Locating the thickness of a film with (11-20) faces at which GaAlAs2 (R3m) attains a target band gap

The question addressed is which thickness of a film with (11-20) faces brings the band gap of GaAlAs2 (R3m) to 1.500 eV, within 0.030 eV. Answers are obtained from HSE06@PBE calculations carried out in GPAW. The crystal structures used in these calculations had previously been relaxed with PBEsol. Calculations are available only at the following settings: 6, 10, 14 and 18 Å.

Starting at 14 Å, one obtains 1.396 eV. The result lies below the target. To establish which way to proceed, the calculation is repeated at 6 Å, with the result 0.814 eV.

The direction of the last step was wrong. On the other side, at 18 Å, the calculation gives 1.500 eV. With 1.500 eV at 18 Å, the target of 1.500 eV is met. The search required three runs.